I search for the biaxial strain in the (001) plane at which the density of HfO2 (P4_2/nmc) comes to 10.546 g/cm³, accepting a deviation of 0.030 g/cm³. Each run is a PET-OMAD-S calculation in UPET. For the calculations, I am limited to 0, +0.75, +1.5 and +2.25 %.

At 0 % I obtain 10.722 g/cm³. The result is too high. I know that stretching a crystal usually lowers its density, so the next setting is +0.75 %. It gives 10.592 g/cm³. The last step went the right way but not far enough, so I go on to +2.25 %. It gives 10.344 g/cm³. The target lies between the results at +0.75 % and +2.25 %, so I try +1.5 %, which lies between them. It gives 10.466 g/cm³. No setting meets the tolerance. +0.75 % and +1.5 % are neighbours and bracket the target of 10.546 g/cm³, yet both miss it. I take +0.75 % as the closest, with 10.592 g/cm³, and note that linear interpolation puts the target at about +1.02 %.